For CoAg (R-3m), we look for the pressure giving an orbital moment of the most magnetic element of 0.090 μB, accepting results within 0.001 μB. The calculations use PBEsol in the unnamed code. No intermediate settings are available, as runs are limited to 0, 2, 4, 6 and 8 GPa.

The search begins with a run at 0 GPa. The result is 0.095 μB. The first run used a setting at the end of the available range, and its result was too high. Only settings on one side therefore remain, and the next to try is 2 GPa, which gives 0.093 μB. Still short of the target, although the direction was correct. A run further on, at 6 GPa, returns 0.088 μB. A straight line through the last two runs reaches the target at about 4.4 GPa. The nearest available setting is 4 GPa, which gives 0.090 μB. That is within the tolerance of the target value, and no further runs are needed.

The following table records each of the runs in turn, from first to last.

| pressure (GPa) | orbital moment of the most magnetic element (μB) |
|---|---|
| 0 | 0.095 |
| 2 | 0.093 |
| 6 | 0.088 |
| 4 | 0.090 |